Determination of the strain along [110] under uniaxial stress that gives SiGeSn2 (P-4m2) a specified uniaxial stress

To establish the strain along [110] under uniaxial stress that gives SiGeSn2 (P-4m2) a uniaxial stress of 0.8 GPa, within 0.1 GPa, a series of r2SCAN calculations is run in GPAW. Calculations are available only at -1, -0.5, +0.5 and +1 %.

Starting at +0.5 %, the calculation gives 0.4 GPa.
The value obtained so far is too low. Since more stretching needs more tensile stress, the next setting is +1 %, which gives 0.8 GPa.
The value is thus close enough to the target of 0.8 GPa, and the search concludes.